## A prescribed density for MoSn2 (P6_222) and the biaxial strain in the (0001) plane required to reach it

The following question is considered: at which biaxial strain in the (0001) plane is a density of 9.17 g/cm³ obtained for MoSn2 (P6_222), within 0.02 g/cm³? It is answered by calculations with PBE in VASP. The settings open to calculation are restricted to -1.6, -0.8, 0, +0.8 and +1.6 %.

The search is begun at 0 %, where 9.27 g/cm³ is obtained.

The value obtained so far is too high. Since stretching a crystal usually lowers its density, the next run is made at +0.8 %, which gives 9.17 g/cm³.

This is within the tolerance, and the search ends.